Finding the biaxial strain in the (0001) plane at which Mo2Te3Se (P3m1) reaches a set band gap

For Mo2Te3Se (P3m1), the biaxial strain in the (0001) plane is sought that brings the band gap to 0.522 eV, within 0.010 eV, using rev-vdW-DF2 calculations in VASP. Calculations are available only at -0.75, 0, +0.75 and +1.5 %.

At +1.5 %, the first run yields 0.398 eV. Starting from an end of the range gave a value that was too low. All remaining settings lie on one side, and 0 % is next. The result is 0.562 eV. Since the target falls between the values at 0 % and +1.5 %, the run at +0.75 %, between them, comes next and gives 0.518 eV. This is within the tolerance, so the search ends. Exactly 0.522 eV would follow at about +0.682 %, by interpolation between the runs.